## Screening crystals that contain molybdenum for a given band gap

The task is to find, among 10 crystals that contain molybdenum, one with a band gap within 0.01 eV of 0.71 eV. Each candidate requires a separate PBE+D2 calculation in Quantum ESPRESSO 7.5. Before the calculations reported here, each structure was relaxed using rev-vdW-DF2.

For every candidate the mean atomic mass is available in advance:

| candidate | structure | mean atomic mass (u) |
|---|---|---|
| MoTeSe | Pm | 100.8 |
| MoSe2 | P6_3/mmc | 84.6 |
| Mo4Te5Se3 | Pm | 104.9 |
| Mo2Te3Se | P3m1 | 108.9 |
| MoTeSe | Imm2 | 100.8 |
| MoS2 | P6_3/mmc | 53.4 |
| MoTeSe | C2/m | 100.8 |
| Mo2GeSnTe6 | R3 | 114.9 |
| MoSe2 | R3m | 84.6 |
| MoO3 | P2_1/m | 36.0 |

Rule from earlier results, limited to crystals that contain molybdenum: a higher mean atomic mass mostly goes with a smaller band gap. This rule guides the choice.

Calculation begins with Mo2GeSnTe6, which gives 0.00 eV. Since the value lies below the target, MoSe2 (R3m) is chosen for its lower mean atomic mass of 84.6 u. It yields 0.85 eV. The value is above the target, which calls for a higher mean atomic mass. MoTeSe (Imm2), at 100.8 u, gives 0.71 eV. With this result the crystal matches the target of 0.71 eV within the tolerance, and the search stops.